# The band gap of crystals that contain nitrogen and the choice of a candidate

Among 15 crystals that contain nitrogen, a crystal is sought whose band gap is 5.063 eV, within 0.100 eV. Each candidate is calculated in turn with PBE0@PBE, using GPAW. The crystal structures had been relaxed beforehand with a different method, PBEsol.

For all candidates the mean atomic mass is known in advance, as listed here.

| candidate | mean atomic mass (u) |
|---|---|
| Al5GaN6 (Pm) | 24.06 |
| Al2GaP2N (Imm2) | 33.27 |
| Al2Ga5InN8 (I-4m2) | 39.34 |
| In4BrN3Cl2 (Cm) | 65.21 |
| Al3Ga2InN6 (Cm) | 34.94 |
| Si3GeSn2N8 (Pm) | 36.17 |
| GaAlN2 (Pmn2_1) | 31.18 |
| Al2GaInN4 (P-42m) | 36.82 |
| Al2InN3 (Cmc2_1) | 35.13 |
| MgCN2 (R-3m) | 16.08 |
| AlB2N3 (Cmc2_1) | 15.10 |
| Ga2InN3 (Cmc2_1) | 49.38 |
| LiNO2 (Imm2) | 13.24 |
| MgZrN2 (R-3m) | 35.89 |
| Sn2CN4 (Aea2) | 43.64 |

The choice is guided by earlier results for crystals that contain nitrogen: in these, a higher mean atomic mass mostly accompanies a smaller band gap. The first candidate is AlB2N3, whose band gap comes out as 6.264 eV. Since the result is too high, Al5GaN6 is chosen next for its higher mean atomic mass of 24.06 u. The result is 5.120 eV. This crystal fulfils the requirement. No further candidates are examined.